## Adjusting biaxial strain in the (001) plane to set the minimum direct gap of ZrHfO4 (Pmmn)

The question is at which biaxial strain in the (001) plane the minimum direct gap of ZrHfO4 (Pmmn) equals 4.010 eV, to within 0.020 eV. It is answered by PBE calculations carried out in GPAW 26.7.0. Runs are available only at the following settings: 0, +0.8, +1.6 and +2.4 %.

The first run is made at 0 % and gives 4.204 eV.

The initial run, at the outermost available setting, gave a value that is too high. One side of the range is left. +0.8 % is tried next and yields 4.148 eV.

A straight line through the two most recent results crosses the target at approximately +2.77 %. Calculated at +2.4 %: 3.840 eV.

The last two results, joined by a straight line, put the target near +1.52 %. The run is made at +1.6 %, the closest available setting, and gives 4.003 eV.

The result agrees with the target of 4.010 eV within the tolerance. The search is complete after four runs.